# The strain along [0001] under uniaxial stress at which LaYAl2O6 (R32) reaches a set uniaxial stress

The task is to find the strain along [0001] under uniaxial stress at which the uniaxial stress of LaYAl2O6 (R32) reaches -2.7 GPa, within 0.3 GPa. Calculations with PBE in VASP 6.6.1 answer this. Calculations are available only at -1, -0.5, +0.5 and +1 %.

A first calculation at -1 % yields -3.4 GPa. A result that is too low calls for a change of setting. The change is chosen because more stretching needs more tensile stress. +0.5 % is taken next. It yields 1.6 GPa. Between -1 % and +0.5 % the value passes the target. The next run is placed at -0.5 %. It gives -1.7 GPa. The search ends without a match. The results for the adjacent settings -1 % and -0.5 % bracket the target of -2.7 GPa. Both miss the tolerance. The nearer result is -3.4 GPa, from -1 %. A straight line between them crosses the target at about -0.79 %.

The runs described above are listed below in the order in which they were made.

| strain (%) | uniaxial stress (GPa) |
|---|---|
| -1 | -3.4 |
| 0.5 | 1.6 |
| -0.5 | -1.7 |